Share of Ga replaced by Al as a control on the maximum zone-centre vibration frequency of GaAs (wurtzite)

Using PET-OMAD-S in UPET 0.3.1, we look for the share of Ga replaced by Al that brings the maximum zone-centre vibration frequency of GaAs (wurtzite) to 341.4 cm⁻¹, allowing a tolerance of 5.0 cm⁻¹. Calculations are available only at the following settings: 0, 16.7, 66.7, 83.3 and 100 %.

The first run, at 83.3 %, gives 350.5 cm⁻¹.
As the result is too high and the direction of change is not yet known, a second calculation at 66.7 % follows, giving 349.4 cm⁻¹.
That moved toward the target without reaching it. Continuing in the same direction to 0 % gives 256.7 cm⁻¹.
With the target between the values at 0 % and 66.7 %, a run at the intermediate setting 16.7 % follows. It yields 338.1 cm⁻¹.
That result is close enough to the target, so no further runs are needed. In total the search took four runs.
To reach exactly 341.4 cm⁻¹, an interpolation between the runs suggests a setting of about 31.3 %.